At what pressure does the density of Hf5MoC4 (P-3m1) reach 12.13 g/cm³, within 0.03 g/cm³? Calculations with PBEsol in VASP are used to answer this. Calculations are available only at 0, 2, 4, 6 and 8 GPa.

The search begins at 0 GPa, with a result of 11.97 g/cm³. So far the value is too low. The next setting, 4 GPa, is chosen on the side indicated by the fact that pressure raises the density, and it gives 12.27 g/cm³.

A linear estimate from the last two runs places the target near 2.1 GPa. The closest setting that can be run is 2 GPa, and it gives 12.12 g/cm³. This run is within the tolerance, and the search concludes after three runs.

The complete sequence of runs described above is given in the following table.

| pressure (GPa) | density (g/cm³) |
|---|---|
| 0 | 11.97 |
| 4 | 12.27 |
| 2 | 12.12 |